### Screening crystals that contain titanium for a chosen maximum zone-centre phonon frequency without LO shift

Which of 12 crystals that contain titanium has a maximum zone-centre phonon frequency without LO shift of 601 cm⁻¹, within 20 cm⁻¹? I calculated the maximum zone-centre phonon frequency without LO shift with PET-MAD-S 1.6 in UPET 0.3.1, one candidate at a time. I start from the volumes per atom obtained in earlier calculations, which the table below gives for each candidate.

```
candidate             volume per atom (Å³)
Ti3MoSi4 (Pm)                       14.462
TiTaCN (Cm)                         10.431
HfTiSe4 (Imma)                      23.978
TiTa2NbN4 (R3m)                     10.486
TiMo3 (P4/mmm)                      15.817
TiTaNb2N4 (R3m)                     10.516
HfTiGe2 (P2_1/m)                    17.164
TiNb2AlC2 (P6_3/mmc)                13.034
Zr2Ti2NbN5 (C2/m)                   10.868
TiNb5W2C4 (Pm)                      13.476
HfTiSi (P6_3/mmc)                   16.684
TiNbAlC (P6_3mc)                    14.109
```

For crystals that contain titanium, earlier results indicate that a larger volume per atom mostly goes with a smaller value of maximum zone-centre phonon frequency without LO shift, and I chose the candidates with this in mind.

1. I started with TiTaCN, which gives 658 cm⁻¹.
2. Too high, so I looked for a larger volume per atom and took Zr2Ti2NbN5 (10.868 Å³). The result is 550 cm⁻¹.
3. Since the result is too low, the next candidate has a smaller volume per atom. I chose TiTa2NbN4 (10.486 Å³), which gives 589 cm⁻¹.

This crystal meets the target of 601 cm⁻¹, and I ended the search here.